The share of Na replaced by Li is sought at which Na3Sb (P6_3/mmc) has a maximum zone-centre vibration frequency of 328.03 cm⁻¹, within 9.00 cm⁻¹, using calculations with PBEsol in VASP 6.6.1. Calculations are available only at 0, 33.3, 66.7, 83.3 and 100 %.

The first run, at 66.7 %, gives 350.31 cm⁻¹. Since the value is too high and one run leaves the direction open, the next run is at 0 %, giving 197.39 cm⁻¹. The results at 0 % and 66.7 % bracket the target. A run at 33.3 %, between the two, gives 327.64 cm⁻¹. The result meets the target of 328.03 cm⁻¹ within the tolerance, so the search stops here. Interpolation between the runs puts exactly 328.03 cm⁻¹ at about 33.9 %.